Which of the 11 crystals of three elements has a Debye temperature within 20.00 K of 928.19 K? I calculated the candidates in turn with MACE-MPA-0, using MACE. Earlier calculations provide the volume per atom for every candidate, as shown in the following table.

```
candidate  structure  volume per atom (Å³)
Mg3Cu5O8          Pm                11.885
Ti2NbSi6        C222                14.266
TlAg3Se2        C2/m                24.893
SrCdO2        P4/mmm                15.574
Hf3SnS8           P2                21.983
GaInS3           R-3                20.666
NbCo6Ge6      P6/mmm                13.132
Fe2Co2Ni         R3m                11.450
ZnNi2Pt3        C2/m                13.749
TiNbN2          Pmm2                10.369
Ti5CN4          C2/m                 9.621
```

For crystals of three elements, previous results indicate that the volume per atom and the Debye temperature tend to move in opposite directions: where the volume per atom is larger, the Debye temperature is mostly lower. This informs the order of candidates.

Starting with TlAg3Se2, the result is 122.81 K. Since the result is below the target, I chose a crystal with a smaller volume per atom, namely Ti5CN4 (9.621 Å³), which gave 921.80 K. That matches the target of 928.19 K, so this crystal is the one looked for.